## Picking out one of the crystals that contain caesium with a given minimum direct gap

We have 8 crystals that contain caesium and want the one whose minimum direct gap is 0.8 eV, within 0.2 eV. Each candidate gets its own PBE calculation in SIESTA 5.4.2, one after another. The starting point is a set of structures relaxed with PBEsol, a different method from the one behind these results. The table below gives the mean atomic mass, which we already have for each candidate.

| candidate | mean atomic mass (u) |
|---|---|
| CsYO2 (P6_3/mmc) | 63 |
| CsCNO (Pnma) | 44 |
| Cs2NaInF6 (Fm-3m) | 52 |
| CsKInAgCl6 (P4/nmm) | 61 |
| CsLiTaNbO6 (R3m) | 51 |
| Cs2NaScF6 (Fm-3m) | 45 |
| CsKInAgCl6 (P4_2/mmc) | 61 |
| Cs2NbCuSe4 (Fddd) | 92 |

So, going by earlier results for crystals that contain caesium, a higher mean atomic mass mostly means a smaller minimum direct gap, and that is how the candidate is chosen. We start with CsCNO, and its minimum direct gap comes out as 4.7 eV. The value lies above the target. A crystal with a higher mean atomic mass should help, so CsKInAgCl6 (P4/nmm) (61 u) is next, giving 1.0 eV. With that result, close to 0.8 eV, this crystal is the one the search was looking for.